## Tuning the band gap of Al2Ga2GeO8 (Cm) by strain along [001] under uniaxial stress

To find the strain along [001] under uniaxial stress that gives Al2Ga2GeO8 (Cm) a band gap of 3.00 eV (within 0.01 eV), we ran a series of PBE calculations in CP2K 2026.2. Keep in mind that the geometries come from an earlier relaxation with PBEsol. Keep in mind that the calculations are available at -2, -1, 0, +1 and +2 % and at no other settings.

The first run, at 0 %, gives 2.96 eV. Too low. One run is not enough to know which way to go, so the next run is at +1 %. It gives 2.92 eV.

The last two runs suggest, by a straight line, a setting of about −1.0 %. At −1 %, the closest available, the result is 3.00 eV. That result is close enough to the target, and the search ends.